# Exercise: screening crystals that contain caesium for a target minimum direct gap

The task is to find, among 10 crystals that contain caesium, a crystal with a minimum direct gap of 3.41 eV, within 0.20 eV. The minimum direct gap is computed for one candidate after another, using G0W0@PBEsol in VASP. The geometries used here come from an earlier relaxation with PBE.

The mean atomic mass of each candidate is already known. It is listed below.

| candidate | structure | mean atomic mass (u) |
|---|---|---|
| Cs2SnCl6 | Fm-3m | 66.4 |
| CsAu3O2 | P-3m1 | 126.0 |
| Cs2PtBr6 | Fm-3m | 104.5 |
| Cs2Se | P6_3/mmc | 114.9 |
| CsCu3O2 | P-3m1 | 59.3 |
| CsRbGeF6 | F-43m | 45.0 |
| CsNbO3 | Amm2 | 54.8 |
| CsI | CsCl type | 129.9 |
| CsPbI3 | cubic perovskite | 144.2 |
| CsClO4 | F-43m | 38.7 |

For crystals that contain caesium, earlier results link the mean atomic mass to the minimum direct gap. A higher mean atomic mass mostly comes with a smaller minimum direct gap. The search follows this trend.

First we take CsPbI3. Its minimum direct gap is 2.22 eV. Too low. Next comes CsAu3O2, with a lower mean atomic mass of 126.0 u. It yields 3.31 eV. This lies within the tolerance. The search therefore stops at this crystal.